**Which of the crystals that contain silicon reaches a given band gap**

Which of 16 crystals that contain silicon has a band gap of 1.022 eV, within 0.200 eV? This is answered by calculating the band gap of one candidate at a time, with mTASK in VASP. Structural relaxation was done beforehand with HSE06, and the values here were calculated on those structures.

The following table shows the mean atomic mass of all candidates, known in advance.

| candidate | mean atomic mass (u) |
|---|---|
| SnSiO4 (P6_3) | 35.13 |
| SiC (P6_3mc) | 20.05 |
| Ag2SiTe3 (Cmc2_1) | 104.44 |
| SiGe (P6_3mc) | 50.36 |
| CdCuAgSiTe4 (I-4) | 102.79 |
| SnSiO4 (P321) | 35.13 |
| SiSn (P6_3mc) | 73.40 |
| Cu2SiS3 (Cmc2_1) | 41.89 |
| Mg2SiSnAs4 (I-4) | 61.89 |
| Zn2SiO4 (Cmmm) | 31.83 |
| Cu4SiGeS6 (P1) | 45.60 |
| SiSn (P-3m1) | 73.40 |
| SiO2 (P6_3/mmc) | 20.03 |
| Cd2Si2AsP3 (C2) | 56.10 |
| CdSiP2 (I-42d) | 50.61 |
| MgSiAs2 (I-42d) | 50.56 |

Among crystals that contain silicon, earlier results suggest that the band gap mostly falls as the mean atomic mass rises. The search uses this to choose the next candidate.

1. The search begins with Zn2SiO4, which gives 3.605 eV.
2. The last result is too high, so a crystal with a higher mean atomic mass is next: Cd2Si2AsP3, whose mean atomic mass is 56.10 u. It gives 2.283 eV.
3. That is above the target. The next candidate therefore has a higher mean atomic mass: SiSn (P6_3mc), at 73.40 u, which gives 1.162 eV.

The search stops here, since this crystal is the one that was looked for.